**Matching a target effective hole mass among crystals of three elements**

The aim is to find, among 13 crystals of three elements, one with an effective hole mass of 0.75 mₑ, to within 0.04 mₑ. Candidates are calculated one after another with WC, using Elk 10.4.9. All structures used here come from an earlier relaxation with PBE. The minimum direct gap of each candidate is known from earlier calculations:

```json
[
  {"candidate": "ScInN2", "structure": "R-3m", "minimum direct gap (eV)": 2.26},
  {"candidate": "NaLiS", "structure": "half-Heusler", "minimum direct gap (eV)": 2.94},
  {"candidate": "K3SI", "structure": "R3", "minimum direct gap (eV)": 1.84},
  {"candidate": "YAlO3", "structure": "cubic perovskite", "minimum direct gap (eV)": 3.40},
  {"candidate": "Zn2TeSe", "structure": "P3m1", "minimum direct gap (eV)": 0.32},
  {"candidate": "Li3SI", "structure": "R3", "minimum direct gap (eV)": 3.42},
  {"candidate": "Al2CS", "structure": "R3m", "minimum direct gap (eV)": 1.75},
  {"candidate": "Sc2InN3", "structure": "P-3m1", "minimum direct gap (eV)": 2.07},
  {"candidate": "GeSnS2", "structure": "R3m", "minimum direct gap (eV)": 0.34},
  {"candidate": "Na4BrCl3", "structure": "I4/mmm", "minimum direct gap (eV)": 4.59},
  {"candidate": "LiInTe2", "structure": "P-4m2", "minimum direct gap (eV)": 0.72},
  {"candidate": "Sc2AlN3", "structure": "P-3m1", "minimum direct gap (eV)": 1.81},
  {"candidate": "Sc2GaN3", "structure": "P-3m1", "minimum direct gap (eV)": 1.97}
]
```

Among crystals of three elements, a larger minimum direct gap has mostly gone with a larger effective hole mass in earlier results. The search uses this to pick candidates.

Candidate 1 is Al2CS. The calculation gives 0.47 mₑ. That is below the target, so the next candidate has a larger minimum direct gap: ScInN2, at 2.26 eV. It gives 0.41 mₑ. The result for ScInN2 moved away from the target, against the rule of thumb. So minimum direct gap alone does not settle it, and the search goes on. Since the value lies below the target, we take YAlO3, whose minimum direct gap is larger at 3.40 eV. Its result is 0.74 mₑ. So this crystal meets the target 0.75 mₑ, and no further candidates need to be checked.